**Screening crystals that contain cobalt for a target density of states near the Fermi level**

This study searches among 12 crystals that contain cobalt for one with a density of states near the Fermi level of 0.185 states/eV per atom, to within 0.040 states/eV per atom, calculating candidates one by one with PBEsol in GPAW.

The table below gives the volume per atom of each candidate, taken from earlier calculations.

\begin{tabular}{lrr}
\hline
candidate & structure & volume per atom (Å³) \\
\hline
CoPdGe2 & P2\_1 & 13.8 \\
Ti3AlCo4 & Im-3m & 12.4 \\
GaCoAgSb & Pmn2\_1 & 17.3 \\
Co2Ni & I4/mcm & 11.1 \\
CoPtSi4 & P4/mmm & 14.2 \\
V2CoNiSi2 & P-4m2 & 13.1 \\
FeCoPt2 & Pmmm & 13.3 \\
Co3SiGe & Cmcm & 11.7 \\
FeCoB2 & Pmc2\_1 & 7.7 \\
MnFe2Co & Cmmm & 10.9 \\
Co2PtSi6 & P-3m1 & 13.7 \\
CoSi & Pmmn & 11.0 \\
\hline
\end{tabular}

Among crystals that contain cobalt, a larger volume per atom has mostly gone together with a lower density of states near the Fermi level in earlier results, and the search uses this as a guide.

1. For Co2PtSi6, the first candidate, the result is 0.253 states/eV per atom.
2. As the result exceeds the target, we turn to a crystal with a larger volume per atom, namely CoPtSi4 (14.2 Å³), which yields 0.208 states/eV per atom.

Its result matches the target of 0.185 states/eV per atom within the tolerance, so the search stops after two runs with this crystal.